Finding the strain along [0001] under uniaxial stress that gives MgZnO2 (P3m1) a wanted volume per atom

We want the volume per atom of MgZnO2 (P3m1) to be 11.928 Å³, within 0.006 Å³, and vary the strain along [0001] under uniaxial stress to get there. The calculations use PBE+D3(BJ) in Quantum ESPRESSO 7.5. Possible runs are restricted to the settings -3, -2, -1 and 0 %.

Starting at −2 %, the value comes out as 11.887 Å³. The value so far is too low. Since stretching a crystal usually gives it more volume, the next setting should lie on the side that corrects this, so the next run uses 0 %. It gives 11.971 Å³. A linear estimate through the two latest runs points to about −1.0 %. Taking the nearest setting, −1 %, we obtain 11.928 Å³. Since this lies within the tolerance, the setting is accepted and the search ends.

All runs from this search are collected below in the order they were carried out.

```
strain (%),volume per atom (Å³)
-2,11.887
0,11.971
-1,11.928
```